## Screening crystals of two elements for a chosen Young's modulus

Among 12 crystals of two elements, we seek one whose Young's modulus is 54.2 GPa, to within 4.0 GPa. Each candidate is calculated in turn with SevenNet-0, using SevenNet 0.13.0. The volume per atom of each candidate is known from earlier calculations and is listed in the following table.

<table>
<tr><th>candidate</th><th>structure</th><th>volume per atom (Å³)</th></tr>
<tr><td>LiCl</td><td>rock salt</td><td>16.944</td></tr>
<tr><td>Fe3Ni4</td><td>C2/m</td><td>11.020</td></tr>
<tr><td>SnSe</td><td>rock salt</td><td>27.800</td></tr>
<tr><td>NiRh3</td><td>Cu3Au type</td><td>13.549</td></tr>
<tr><td>ZrO2</td><td>P4_2/nmc</td><td>11.752</td></tr>
<tr><td>AgMo7</td><td>Im-3m</td><td>16.000</td></tr>
<tr><td>CoCu</td><td>P2/m</td><td>11.381</td></tr>
<tr><td>CrBe12</td><td>I4/mmm</td><td>8.192</td></tr>
<tr><td>Si7C3</td><td>Imm2</td><td>13.510</td></tr>
<tr><td>Co3Cu</td><td>P-6m2</td><td>11.075</td></tr>
<tr><td>Si7Ge3</td><td>Cm</td><td>21.298</td></tr>
<tr><td>Mg3In</td><td>Cu3Au type</td><td>22.839</td></tr>
</table>

Since earlier results for crystals of two elements show that a larger volume per atom mostly accompanies a lower Young's modulus, we let the volume per atom guide the choice.

1. Starting with Co3Cu, we obtain 135.5 GPa.
2. The result exceeds the target. We therefore turn to Si7Ge3, whose volume per atom is larger at 21.298 Å³, and obtain 97.3 GPa.
3. The value lies above the target, which points to a crystal with a larger volume per atom. For SnSe, with 27.800 Å³, the result is 51.4 GPa.

This crystal is therefore the one sought, and the search ends here.